The question was which of 12 crystals of four elements has a mean nearest-neighbour distance of 2.07 Å, within 0.03 Å. The mean nearest-neighbour distance had to be calculated with PBE in VASP for one candidate at a time.

For all candidates the mean atomic mass was already available, as follows:

```
candidate           mean atomic mass (u)
ZnInNiP (P3m1)                     67.47
ZrHf2SiO8 (P2)                     50.36
Cd3CoAgRu3 (P4mm)                 100.91
Mg3Cd4Se5S2 (R3m)                  70.11
Ge3SnSe2S2 (Imm2)                  69.83
Al2In3Sb2As3 (R3m)                 86.67
ScAl2RuO6 (R3)                     29.60
RbMnCuS2 (I-4m2)                   53.61
Cr3FeCo2O8 (R-3m)                  32.69
Ga3In2As4P (R3m)                   76.95
NaLaTi2O6 (Cmmm)                   35.36
Na7AgB4O10 (P1)                    21.46
```

Earlier results for crystals of four elements show that those with a higher mean atomic mass mostly have a larger mean nearest-neighbour distance. I used this to guide the choice of candidates.

The search began with Na7AgB4O10, which gave 1.74 Å. The result being too low, the next candidate was RbMnCuS2, which has a higher mean atomic mass (53.61 u). It gave 2.64 Å. The last two results, taken on a straight line, point to a mean atomic mass of about 33.25 u. With 32.69 u, Cr3FeCo2O8 comes nearest of the remaining candidates, and its result was 1.97 Å. Joining the last two results by a straight line suggests a mean atomic mass of about 35.81 u. I took NaLaTi2O6 (35.36 u), the nearest of those left, and obtained 2.09 Å. This crystal is therefore the one sought, found after four runs.